Finding the share of Hf replaced by Zr at which ScHf4AlN2 (P-6m2) reaches a target mean nearest-neighbour distance

We determine at what share of Hf replaced by Zr the mean nearest-neighbour distance of ScHf4AlN2 (P-6m2) comes to 2.447 Å within a tolerance of 0.001 Å. The calculations are carried out with PBEsol in GPAW 26.7.0. Only the settings 0, 25, 50, 75 and 100 % are admissible in the runs, which means that the search proceeds over these values alone.

The first run, at 100 %, gives 2.462 Å.
With the first run placed at the outermost setting and its result above the target, every remaining candidate lies on one side. The next step is 50 %, and it gives 2.447 Å.
The target of 2.447 Å is thus met within the tolerance, which concludes the search.